**Which thickness of a film with (0001) faces gives Ti (P6/mmm) the right density of states near the Fermi level**

At which thickness of a film with (0001) faces does Ti (P6/mmm) reach a density of states near the Fermi level of 1.978 states/eV per atom, within 0.050 states/eV per atom? We answer that by running PBE calculations in VASP. The structures themselves were relaxed beforehand with PBEsol. The runs are limited to 3.7, 6.5, 9.3 and 12.1 Å, with nothing in between.

The first run, at 9.3 Å, gives 1.085 states/eV per atom. We're under the target. To see which way things go, we try 6.5 Å, and that gives 1.297 states/eV per atom. That moved us toward the target but not all the way, so we push on to 3.7 Å. It gives 2.000 states/eV per atom. So 3.7 Å is the answer, with 2.000 states/eV per atom. That took three runs.